Task: find which of 8 crystals of four elements has a formation energy of −0.650 eV/atom within 0.100 eV/atom, calculating the formation energy with MACE-MPA-0+D3(BJ) in MACE for one candidate at a time. Known mean nearest-neighbour distances of the candidates, from earlier calculations:

```
candidate   structure  mean nearest-neighbour distance (Å)
BaZr2PbO6        Pmm2                                 2.21
Sc3GaIn2N6       C2/m                                 2.21
Mg3ZnGe2O8      P-3m1                                 1.86
Hg8Te6SeS        Pmm2                                 2.72
KLaTi2O6        I-42m                                 2.09
BaHfAl2O6         R32                                 2.00
BaSrTi2O6         R3m                                 2.06
HfTiAs2Br2         Pm                                 2.61
```

Guide: for crystals of four elements, earlier results show a higher formation energy mostly where the mean nearest-neighbour distance is larger. Start with BaZr2PbO6: −3.050 eV/atom. Too low. Next is Hg8Te6SeS, whose mean nearest-neighbour distance is larger (2.72 Å). Result: −0.114 eV/atom. By a straight line through the last two results, the target lies at a mean nearest-neighbour distance of about 2.63 Å, so HfTiAs2Br2 (2.61 Å) is next: −0.896 eV/atom. After three runs, the search ends without a match for −0.650 eV/atom. By the results and the guiding rule, the mean nearest-neighbour distance should fall between 2.61 Å and 2.72 Å. No untried candidate has a mean nearest-neighbour distance there. The nearest result was that of HfTiAs2Br2, at −0.896 eV/atom.